**Dependence of the longitudinal speed of sound of Al (fcc) on pressure**

At which pressure does Al (fcc) attain a longitudinal speed of sound of 7.9 km/s, within 0.1 km/s? The question was addressed by a series of PBEsol calculations in VASP 6.6.1. Runs can be carried out at 0, 2.5, 5 and 10 GPa and at no other settings.

The first setting tested was 5 GPa, giving 7.5 km/s. A value below the target was obtained, and one run alone gives no direction, so 2.5 GPa was tried next, with the result 7.2 km/s. A linear estimate from the last two results places the target near 8.3 GPa. The closest available setting is 10 GPa, which gave 8.1 km/s. No setting meets the target. The target of 7.9 km/s lies between the results for the neighbouring settings 5 GPa and 10 GPa, but neither is within the tolerance. The closest result, 8.1 km/s, was obtained with 10 GPa. Linear interpolation between the two results reaches the target at about 8.3 GPa.